## Searching crystals of space group Fm-3m for a target band gap

The search covers 12 crystals of space group Fm-3m and seeks a band gap of 8.27 eV, within 0.20 eV, using r2SCAN+D3(BJ)-ATM in the unnamed code for one candidate after another. Earlier calculations provide the mean nearest-neighbour distance of every candidate. The table shows these values.

```
candidate,mean nearest-neighbour distance (Å)
Sr2LaNbO6,2.223
Sr2ScNbO6,2.159
K2TaNbO6,2.157
AlAg7,2.873
Ba2HfTiO6,2.175
Cs2SiF6,2.025
Ca2ScTaO6,2.139
Sr2HfGeO6,2.085
Sr2NbGaO6,2.130
Sr2NbInO6,2.166
Sr2NbAlO6,2.082
AlPd7,2.742
```

In earlier results for crystals of space group Fm-3m, the band gap is mostly smaller when the mean nearest-neighbour distance is larger. The candidates are chosen with this in mind. A calculation for Ba2HfTiO6, the first candidate, gives a band gap of 2.92 eV. Since the value lies below the target, the search picks Cs2SiF6, whose mean nearest-neighbour distance of 2.025 Å is smaller. It gives 8.18 eV. This matches the target of 8.27 eV, and the search ends after two runs.